At which pressure does ZnTe (P6_422) attain a lattice parameter c of 9.4814 Å, within a tolerance of 0.0200 Å? Calculations with HSE06 in VASP 6.6.1 are used to answer this. The set of admissible settings is restricted to 0, 2, 4, 6 and 8 GPa.

An initial calculation at 0 GPa yields 9.7252 Å. With the value too high, the relation that pressure usually shortens the lattice parameters determines the side on which to continue. The run at 2 GPa returns 9.6316 Å. On a linear estimate from the last two runs, the target lies near 5.2 GPa. The closest setting available is 6 GPa, and the result there is 9.4840 Å. The deviation from 9.4814 Å is within the tolerance. The search is therefore complete after three runs.

All runs discussed in this section are collected in the following table, ordered as they were made.

| pressure (GPa) | c (Å) |
|---|---|
| 0 | 9.7252 |
| 2 | 9.6316 |
| 6 | 9.4840 |